This section searches 10 crystals of space group C2/m for one with a band gap of 1.18 eV within 0.06 eV. Each candidate's band gap is calculated in turn with PBEsol, using VASP 6.6.1. Structural relaxation was carried out separately, with r2SCAN, before the present calculations were run.

For each candidate, the mean atomic mass is available in advance, as follows.

| candidate | mean atomic mass (u) |
|---|---|
| Mg4Cd3O7 | 39.03 |
| BiS2 | 91.03 |
| Mg4Zn3O7 | 28.95 |
| Nb4V2C3 | 56.62 |
| Hf2CN | 95.75 |
| Mg4Zn2CdO7 | 32.31 |
| ZrHfCN | 73.93 |
| Na2LiRh3O6 | 38.14 |
| ZrWSn2Se8 | 95.35 |
| Hf2Ti3NbC6 | 55.46 |

The choice is guided by earlier results for crystals of space group C2/m, in which a higher mean atomic mass usually accompanies a smaller band gap.

1. First to be calculated is ZrWSn2Se8, with a band gap of 0.00 eV.
2. The value falls short of the target, so the next candidate should have a lower mean atomic mass. Nb4V2C3, at 56.62 u, gives 0.00 eV.
3. The result lies below the target. The next choice, Mg4Zn3O7, has a lower mean atomic mass of 28.95 u and gives 2.18 eV.
4. Linear estimate from the last two results: mean atomic mass about 41.64 u. Closest remaining candidate: Mg4Cd3O7, at 39.03 u. Result: 0.95 eV.
5. A straight line through the two most recent results gives an estimated mean atomic mass of 37.15 u for the target. Na2LiRh3O6, whose mean atomic mass of 38.14 u is the nearest available, gives 1.22 eV.

This is the crystal that was sought, and the search ends here.